The task is to find, among 12 crystals that contain oxygen, one with a density of states at the Fermi level of 0.23 states/eV per atom, give or take 0.02 states/eV per atom. Candidates are calculated one by one with LDA in VASP. The crystal structures had already been relaxed with PBEsol before these calculations were made. What we do know beforehand is the mean atomic mass of every candidate, as follows.

```
candidate  structure  mean atomic mass (u)
RuWO5           Amm2                  52.1
VPb2BiO6      P4/mmm                  77.0
NbPb2BiO6     P4/mmm                  81.2
MgCrO2          R-3m                  27.1
TaPb2BiO6     P4/mmm                  90.0
MgCuO2          R-3m                  30.0
Pb2BiAsO6     P4/mmm                  79.4
Pb2BiPO6      P4/mmm                  75.0
MgCoO2          R-3m                  28.8
Zr3O            R-3c                  72.4
Sr2ZrRuO6       I4/m                  46.4
MgFeO2          R-3m                  28.0
```

The choice is guided by what earlier results show for crystals that contain oxygen: those with a higher mean atomic mass mostly have a lower density of states at the Fermi level.

For Zr3O, the first crystal calculated, the density of states at the Fermi level is 0.41 states/eV per atom.

That is too high, so the next candidate should have a higher mean atomic mass: TaPb2BiO6, with 90.0 u. It gives 0.20 states/eV per atom.

Joining the last two results with a straight line gives a mean atomic mass of about 87.5 u for the target, and among the remaining crystals NbPb2BiO6 (81.2 u) lies nearest. Its result is 0.22 states/eV per atom.

This crystal is the one the search set out to find.